Tuning the lattice parameter c of TiSO5 (Pnma) by varying the pressure

Using MACE-MPA-0+D3(BJ) in MACE 0.3.16, we searched for the pressure at which TiSO5 (Pnma) has a lattice parameter c of 6.511 Å, within 0.010 Å. Only 0, 1.5, 3, 4.5 and 6 GPa are available as settings for the runs.

A first calculation at 4.5 GPa yields 6.481 Å.

The current result is too low. Because pressure usually shortens the lattice parameters, the search moved to 3 GPa, which gave 6.535 Å. 3 GPa and 4.5 GPa are adjacent settings, and the target of 6.511 Å falls between their results. Neither result lies within the tolerance. The search therefore ends without a match. The nearest result is 6.535 Å, from 3 GPa. By linear interpolation, the target would be reached near 3.7 GPa.